Target mean nearest-neighbour distance for PbF4 (I4/mmm), varying the biaxial strain in the (001) plane

Goal: find the biaxial strain in the (001) plane at which the mean nearest-neighbour distance of PbF4 (I4/mmm) reaches 2.071 Å, within 0.001 Å. Calculations with PET-OMat-S+D3(BJ) in UPET 0.3.1 answer this. Possible settings: 0, +0.5, +1 and +1.5 % only.

A first calculation at 0 % yields 2.067 Å. Current result too low, and stretching a crystal usually moves its atoms apart, so the search moves to +1 %. Result: 2.074 Å. Following a straight line through the last two runs, about +0.57 % should hit the target. At +0.5 %, the nearest setting available, the result is 2.071 Å. Close enough to 2.071 Å, and the search stops here.